The question is which pressure brings the change in volume per atom of Y2HfGeO7 (Cm) to −3.6 %, within 0.2 %. Each run uses PET-MAD-S 1.6 in UPET 0.3.1. Runs can be made at 2.5, 5, 7.5 and 10 GPa and at no other settings.

Starting at 7.5 GPa gives −5.3 %. Too low so far. With a single run the direction is unknown, so 5 GPa is tried next: −3.7 %. This is within tolerance of the target, −3.6 %, and the search ends after two runs.